## Biaxial strain in the (10-10) plane as a handle on the volume per atom of AuPd (R-3m)

Task: find the biaxial strain in the (10-10) plane at which the volume per atom of AuPd (R-3m) reaches 15.92 Å³, within 0.02 Å³. Each trial is a PBEsol calculation in Quantum ESPRESSO 7.5. Runs can only be set up at the following settings: 0, +1.2, +2.4 and +3.6 %.

The first run, at 0 %, gives 15.76 Å³. So far the result is too low, and it is known that stretching a crystal usually gives it more volume. The search therefore continues with +1.2 % and obtains 15.91 Å³. The target of 15.92 Å³ is now met within the tolerance, and the search is complete.